The question here is at which share of Si replaced by Ge the volume per atom of TaSi2 (P6_222) comes to 15.71 Å³, to within 0.05 Å³. Calculations with PBEsol in GPAW are used to find it. We are restricted here to a fixed set of settings, namely 0, 16.7, 66.7, 83.3 and 100 %.

Our starting point is 83.3 %. There the result is 15.60 Å³. We are too low so far, but one point alone does not show the direction. A run at 66.7 % gives 15.35 Å³. That took us further from the target, so we try 100 % instead, on the other side, and obtain 15.85 Å³. At this point the search stops. The results for 83.3 % and 100 %, two adjacent settings, enclose the target of 15.71 Å³, but neither is within the tolerance, and no setting lies between them. Of the two, 83.3 % comes closest with 15.60 Å³. Interpolating linearly, one would expect the target near 91 %.